Which of 14 crystals of space group P4/mmm has a density of 6.42 g/cm³, within 0.20 g/cm³, is determined by calculating the density for one candidate at a time with r2SCAN in VASP.

The table below lists the known mean atomic mass of each candidate.

\begin{tabular}{lr}
\hline
candidate & mean atomic mass (u) \\
\hline
InBi2BrO4 & 84.58 \\
NaLaSi2O6 & 31.41 \\
ZrMoCN & 53.30 \\
GeSnTeSe & 99.48 \\
Cr5AlSi4 & 39.93 \\
La2GePbO6 & 65.36 \\
Ca2MgSbN & 48.05 \\
CsLiTa2O6 & 59.77 \\
Pb4Se3S & 137.22 \\
BaSrO4 & 48.16 \\
MnAl2 & 36.30 \\
Ba4Ti5PbO15 & 49.43 \\
NaZn4As3 & 63.66 \\
ZnNi & 62.04 \\
\hline
\end{tabular}

The choice is guided by earlier results for crystals of space group P4/mmm, in which a higher mean atomic mass mostly came with a higher density.

The density of ZrMoCN, taken first, comes out as 7.82 g/cm³. A lower mean atomic mass is sought because the last value is too high. The candidate NaLaSi2O6 (31.41 u) is taken and gives 5.47 g/cm³. The last two results, joined by a straight line, point to a mean atomic mass of about 40.26 u. The candidate Cr5AlSi4, with 39.93 u, lies closest and gives 5.35 g/cm³. The value obtained for Cr5AlSi4 moved in the wrong direction, so the mean atomic mass alone does not decide the outcome. Further candidates are calculated. With the result too low, Ba4Ti5PbO15 is calculated next, as its mean atomic mass of 49.43 u is higher. The value obtained is 6.48 g/cm³. This result is close enough to 6.42 g/cm³, and the crystal is taken as the one sought. In total, four runs were made.